### Pb2SO5 (C2/m): share of Pb replaced by Ba required for a given lattice parameter a

Task: find the share of Pb replaced by Ba that brings the lattice parameter a of Pb2SO5 (C2/m) to 14.1710 Å (tolerance 0.0300 Å). Method: SevenNet-l3i5, program: SevenNet 0.13.0. Runs can be carried out at 0, 25, 50, 75 and 100 % and at no other setting.

The first run, at 50 %, gives 14.3520 Å.

This is too high. One run does not show which way to go, so a second run is made at 25 %. It gives 14.1540 Å.

The deviation from the target 14.1710 Å is within the tolerance. The search ends here.

By interpolation between the runs, 14.1710 Å lies at about 27.1 %.